Question: at which biaxial strain in the (001) plane does the strain normal to the plane of MgZn4CdO6 (P2/m) reach -1.284 %, within 0.100 %? Calculations with PBE in SIESTA are used to answer it. The available settings are restricted to -1.6, -0.8, +0.8 and +1.6 %.

A first calculation at +0.8 % gives -0.645 %.

The current value is too high. Since a crystal that is stretched in a plane usually gets thinner across it, the next run moves to +1.6 %, which gives -1.252 %.

With this result inside the tolerance of the target, the search is complete.